Which of 10 crystals of space group P6_3mc that contain carbon has a lattice parameter a of 3.1910 Å, within 0.0200 Å? This is answered by calculating the lattice parameter a of one candidate at a time, with LDA in CP2K 2026.2.

For every candidate, the mean atomic mass is already known. It is given in the following table.

```
candidate,mean atomic mass (u)
Si3GeC2,30
TiSiC2,25
SnC,65
GeC,42
VBiC2,71
YAlCO,36
SiC,20
GeSn2C,81
Si4GeC3,28
YInCO,58
```

Earlier results for crystals of space group P6_3mc that contain carbon show that those with a higher mean atomic mass mostly have a larger lattice parameter a. This guides the choice of candidates.

YAlCO is calculated first, with a result of 3.3927 Å. Too high, so the next choice is SiC, whose mean atomic mass is lower (20 u). The result is 3.0513 Å. By a linear estimate from the last two results, the target corresponds to a mean atomic mass near 27 u. The closest remaining candidate is Si4GeC3 (28 u), which yields 3.0036 Å. Contrary to the rule of thumb, Si4GeC3 moved the result away from the target. The mean atomic mass alone does not decide the outcome, and the search goes on. To bring the result up, the search picks a crystal with a higher mean atomic mass: Si3GeC2 (30 u). It gives 3.1769 Å. This crystal fits the search, and no further candidates are needed.